Exercise: screening films with (001) faces for a chosen electron affinity

The task is to find, among 11 films with (001) faces, a crystal whose electron affinity is 4.8 eV within 0.1 eV. I run PBE in SIESTA for one candidate after another. All calculations start from structures relaxed with another method, PBEsol. Before starting, I list the band gap of the candidates, which earlier calculations have already provided.

```
candidate,crystal structure,film,band gap (eV)
SrZrO3(001),Pnma,8.6 Å,3.5
BiVO4(001),I4_1/a,5.8 Å,2.6
BaZrS3(001),Pnma,10.4 Å,0.9
SnSO(001),P2_13,8.6 Å,0.7
Na4SnS4(001),P-42_1c,13.9 Å,2.2
Na3AlP2(001),Ibam,9.0 Å,1.1
NaVO3(001),C2/c,11.1 Å,3.0
ZrO2(001),P4_2/mnm,6.5 Å,3.9
SnF2(001),P2_12_12_1,16.5 Å,3.5
KNa2SbS4(001),I-42m,7.8 Å,2.4
AlGaO3(001),C2/m,11.1 Å,1.9
```

For films with (001) faces, a larger band gap has mostly gone with a smaller electron affinity in earlier results, and this guides my choice. My first calculation is for NaVO3(001), which gives 3.6 eV. The result is below the target. I therefore choose AlGaO3(001), with a smaller band gap of 1.9 eV, and get 4.7 eV. This is the crystal I was looking for, so the search ends after two runs.